## Crystals of space group Pmmm with a specified mean nearest-neighbour distance

Target: mean nearest-neighbour distance = 2.6084 Å ± 0.0300 Å. Candidates: 10 crystals of space group Pmmm. Method: r2SCAN in the unnamed plane-wave code, one candidate per run.

For every candidate the mean atomic mass is available in advance:

```
candidate	mean atomic mass (u)
Ti3TaMn4	68.0
AlIrWMo	124.7
Y3Sc4GaN8	39.3
ScAl2InN4	33.7
In2CuAg	100.3
TiTaSi2	71.2
ZrHfTi2Si4	59.7
Zr4Al3Ga	64.4
Ti3GeO8	28.7
Ti2CdSi	59.1
```

The choice is guided by earlier results for crystals of space group Pmmm, in which a higher mean atomic mass was mostly accompanied by a larger mean nearest-neighbour distance.

Y3Sc4GaN8 is calculated first. Its mean nearest-neighbour distance is 2.2683 Å.

The value is below the target, which calls for a higher mean atomic mass. TiTaSi2, at 71.2 u, gives 2.5894 Å.

The tolerance is met, and this crystal is the one looked for. The search took two runs.